**Screening of crystals that contain tin for a target Fermi velocity**

The search covers 16 crystals that contain tin, with the aim of finding a Fermi velocity of 12.121 ×10⁵ m/s (tolerance 0.400 ×10⁵ m/s). Candidates were calculated one after another with LDA in SIESTA 5.4.2. Values of the mean nearest-neighbour distance from earlier calculations are collected below for all candidates.

```
candidate	structure	mean nearest-neighbour distance (Å)
NbGeSnC	R3m	2.252
GeSn	I-4m2	2.837
Fe3Sn	Cu3Au type	2.623
CoSn	CsCl type	2.660
LiScAuSn	F-43m	2.830
NiAu2Sn	P4/mmm	2.788
InNiSn	P3m1	2.569
MnSn2	P4/mmm	2.735
Ni2CuSn	F-43m	2.527
LiAg2Sn	Heusler	2.806
LiAgPtSn	F-43m	2.751
SnSe	NiAs type	2.996
SnPb	R-3m	3.389
Au2PdSn	Heusler	2.814
Au3Sn	P-6m2	2.883
SnPb	P2/c	3.041
```

Within crystals that contain tin, earlier results link a larger mean nearest-neighbour distance to a higher Fermi velocity in most cases. The candidates were chosen on this basis.

Starting with Ni2CuSn, the Fermi velocity comes out as 6.453 ×10⁵ m/s.

To raise the result, a candidate with a larger mean nearest-neighbour distance was selected: Au3Sn, with 2.883 Å. It gives 11.957 ×10⁵ m/s.

With this result within the tolerance, the search is complete. It required two runs.